### Search for the strain along [11-20] under uniaxial stress that gives SiSn (R3m) a target mean nearest-neighbour distance

The question is at which strain along [11-20] under uniaxial stress the mean nearest-neighbour distance of SiSn (R3m) reaches 2.5488 Å, within 0.0004 Å. Calculations with MACE-MPA-0 in MACE answer it. Only the settings -2.25, -1.5, -0.75 and 0 % are available for runs.

The first setting is 0 %. It yields 2.5518 Å. The last result was too high. It follows from physics that stretching a crystal usually moves its atoms apart. The search accordingly proceeds to -1.5 %. The run gives 2.5461 Å.

By a straight line through the last two points, the target lies near -0.79 %. -0.75 % is the nearest setting available. It yields 2.5489 Å. This lies within the tolerance. The search ends after three runs.